Aim: find the biaxial strain in the (001) plane at which BaCaMn2O6 (P4/mmm) has a mean nearest-neighbour distance of 2.1135 Å, within 0.0005 Å. The runs use PET-OMat-S in UPET. Only 0, +0.5, +1 and +1.5 % are on offer as run settings.

At 0 % the calculation returns 2.1074 Å. Current result too low. Physically, stretching a crystal usually moves its atoms apart. That points towards +0.5 %, which returns 2.1104 Å. By a linear estimate the target sits at about +1.02 %, so the next run is at the nearest available setting, +1 %. Result: 2.1137 Å. That is within the tolerance of the target, so the search stops here after three runs.